The question is which of 12 films with (110) faces has an electron affinity of 3.739 eV, within 0.100 eV. I calculated the electron affinity for one candidate at a time, with HSE06@PBE in GPAW. The crystal structures had been relaxed beforehand with r2SCAN, a different method from the one used here. Earlier calculations give the band gap of each candidate. Here they are:

| candidate | crystal structure | film | band gap (eV) |
|---|---|---|---|
| Cd3SeS2(110) | Cmc2_1 | 12.6 Å | 2.34 |
| SrF2(110) | fluorite | 8.2 Å | 7.50 |
| Si3Ge(110) | Cmcm | 12.7 Å, H-capped | 1.50 |
| BAs(110) | zinc blende | 11.8 Å | 0.94 |
| Li4HN(110) | I4_1/a | 8.5 Å | 2.88 |
| CdS(110) | zinc blende | 12.4 Å | 2.35 |
| Si2N2O(110) | Cmc2_1 | 14.2 Å | 5.27 |
| Li2SiO3(110) | Cmc2_1 | 4.6 Å | 5.80 |
| NaNO2(110) | Imm2 | 9.1 Å | 4.47 |
| LiInO2(110) | I4_1/amd | 4.6 Å | 2.52 |
| Zn2CdS3(110) | Cmc2_1 | 17.5 Å | 3.05 |
| InAgS2(110) | Pna2_1 | 10.6 Å | 1.82 |

For films with (110) faces, earlier results link the two properties in opposite directions. Those with a larger band gap mostly have a smaller electron affinity. I picked candidates on that basis. The first candidate is NaNO2(110). Its electron affinity comes out as 2.524 eV. Too low, so I picked LiInO2(110), whose band gap is smaller at 2.52 eV. Its result is 3.709 eV. This is the one. The search among the crystals stops here.